Using PBE in GPAW, we search for the strain along [110] under uniaxial stress that gives Sc6InSnC2 (Fm-3m) a uniaxial stress of -4.2 GPa, within a tolerance of 0.4 GPa. Keep in mind that the runs are limited to -2, -1, +1 and +2 %.

Starting at -1 %, we obtain -2.0 GPa.

The current value is too high. From physics, more stretching needs more tensile stress, so the search moves on to -2 %. The result is -4.1 GPa. This is within the tolerance, and no further runs are needed.